Screening of crystals that contain magnesium for a given transverse speed of sound

Calculations with PET-OMAD-S in UPET 0.3.1 were used to find which of 8 crystals that contain magnesium has a transverse speed of sound of 1.805 km/s, within 0.030 km/s. We calculated one candidate at a time.

The following table lists the mean atomic mass, which is known for every candidate.

\begin{tabular}{lr}
\hline
candidate & mean atomic mass (u) \\
\hline
MgWS4 (P2/c) & 56.06 \\
MgCuSb (half-Heusler) & 69.87 \\
Ba2Mg4Sb3As (Cm) & 81.21 \\
Mg6Te3Se2S (P-62m) & 59.89 \\
Li3MgCd4 (P-4m2) & 61.85 \\
RbKMg2F6 (Fm-3m) & 28.72 \\
MgPd3 (Cu3Au type) & 85.89 \\
Mg3Bi2 (P-3m1) & 98.17 \\
\hline
\end{tabular}

In earlier results for crystals that contain magnesium, crystals whose mean atomic mass is higher mostly have a lower transverse speed of sound. We rely on this trend when selecting candidates. MgCuSb was calculated first and gave a transverse speed of sound of 2.485 km/s. The last result exceeded the target. We therefore moved to a higher mean atomic mass and calculated Mg3Bi2 (98.17 u), obtaining 1.657 km/s. Drawing a straight line through the last two results gives a mean atomic mass of about 93.11 u for the target. We chose MgPd3, at 85.89 u, and obtained 2.133 km/s. After three runs, no candidate met the search criterion. The values obtained, together with the selection rule, place the mean atomic mass of the sought crystal between 85.89 u and 98.17 u. No remaining untested crystal has a mean atomic mass in that range. The nearest value, 1.657 km/s, was obtained for Mg3Bi2.